# Setting the minimum direct gap of ZnO (rock salt): a search over pressure

ZnO (rock salt): the pressure is sought at which the minimum direct gap equals 2.276 eV within 0.030 eV. Runs use LDA in PySCF. Before these calculations, all structures had been relaxed with PBEsol. The available settings are limited to 0, 3, 6 and 12 GPa.

At 12 GPa the result is 2.766 eV. Run one sat at the edge of the available settings and came out too high. With one side left to search, 3 GPa is next. Result: 2.393 eV.

From a straight line through the two latest results, the target is expected near 0.2 GPa. At 0 GPa, the nearest setting available, the result is 2.259 eV. This is within tolerance. The search ends.